Matching a target mean nearest-neighbour distance within crystals that contain gallium

The question is which of 12 crystals that contain gallium has a mean nearest-neighbour distance of 2.11 Å, within 0.04 Å. The mean nearest-neighbour distance is calculated with PBE in VASP, one candidate at a time.

The following table gives each candidate with its mean atomic mass, known beforehand.

```
candidate,structure,mean atomic mass (u)
Ga4As3F3,C2,56.07
LaGaGe,P-6m2,93.75
GaPt6Pb,P4/mmm,180.93
LuGaO3,R-3,58.54
AlGa2N3,I-4m2,34.74
Li4GaAu2Pb,R3m,87.33
AlGaIn2As4,P-42m,78.25
Al2Ga4AsP2N3,C2,42.65
AlGa3Sb2As2,Fmm2,78.69
Al4GaIn2Sb7,Imm2,89.97
AlGaFe2F10,C2/m,28.46
Ga2B3P2N3,Cm,27.58
```

Earlier results for crystals that contain gallium show a trend. Those with a higher mean atomic mass mostly have a larger mean nearest-neighbour distance. This guides the choice of candidates.

Run 1: GaPt6Pb. Result: 2.78 Å. The last result is too high. A crystal with a lower mean atomic mass is next. This is LaGaGe, with a mean atomic mass of 93.75 u. It gives 2.78 Å. The value lies above the target. So the next candidate should have a lower mean atomic mass. Ga2B3P2N3 is chosen, at 27.58 u. Its result is 1.73 Å. The target should lie near a mean atomic mass of 51.53 u, by a straight line through the last two results. Ga4As3F3 has 56.07 u, the nearest value left. The calculation gives 2.11 Å. This crystal matches the target of 2.11 Å. The search is complete after four runs.